Biaxial strain in the (001) plane required for a target density in AlP (zinc blende)

The question is which biaxial strain in the (001) plane brings the density of AlP (zinc blende) to 2.402 g/cm³, with a tolerance of 0.005 g/cm³. It is answered with PBEsol calculations in ABINIT. No runs can be made at settings other than -2, -1, 0, +1 and +2 %.

The search begins at -1 %, which gives 2.377 g/cm³.
So far the result is too low. It is known that stretching a crystal usually lowers its density. This points to -2 % as the next setting, and it gives 2.402 g/cm³.
The value falls inside the tolerance, which ends the search.